## Determination of the biaxial strain in the (100) plane at which Ga2AsP (P-4m2) attains a specified mean nearest-neighbour distance

Calculations with PBE in VASP 6.6.1 are used to establish the biaxial strain in the (100) plane that gives Ga2AsP (P-4m2) a mean nearest-neighbour distance of 2.441 Å, to within 0.002 Å. No settings other than -1, 0, +1 and +2 % are available for runs.

At 0 %, a value of 2.421 Å is obtained. So far the value is too low. It is known that stretching a crystal usually moves its atoms apart, and the search is therefore moved to +2 %, where 2.440 Å results. The tolerance is met, and no further runs are needed. In all, two runs were made.